### Search over biaxial strain in the plane normal to [001] for a target pressure of ZnSe (zinc blende)

For ZnSe (zinc blende), the biaxial strain in the plane normal to [001] is sought at which the pressure equals -1.25 GPa to within 0.10 GPa. The runs were made in the unnamed plane-wave code with LDA. Calculations can be carried out only at the following settings: -3, -2.5, -2, -1.5, -1, -0.5, +0.5, +1, +2, +2.5 and +3 %.

A first run was made at +0.5 %, giving -0.28 GPa. The value obtained so far is too high. Since stretching a crystal lowers the pressure in it, the next run is made with +3 %, which gives -1.56 GPa.

A straight line through the last two runs reaches the target at about +2.39 %. The nearest available setting, +2.5 %, was run next and gave -1.32 GPa. A value of -1.32 GPa, obtained at +2.5 %, meets the target of -1.25 GPa, so no further runs were needed after three runs.